Finding the biaxial strain in the (0001) plane that gives Rb4TiPtBr12 (P-3m1) a chosen minimum direct gap

At what biaxial strain in the (0001) plane is the minimum direct gap of Rb4TiPtBr12 (P-3m1) equal to 1.383 eV, within 0.006 eV? PBEsol calculations in VASP 6.6.1 give the answer. The search is limited to -1.6, -0.8, 0, +0.8 and +1.6 %, as runs at other settings are not possible.

A run at 0 % yields 1.319 eV. Too low. One point gives no direction, so the next run is at +0.8 %, with 1.350 eV. The last two results, joined by a straight line, hit the target at about +1.65 %. A run at +1.6 %, the nearest setting, gives 1.380 eV. The result lies within the tolerance, so no further run is needed.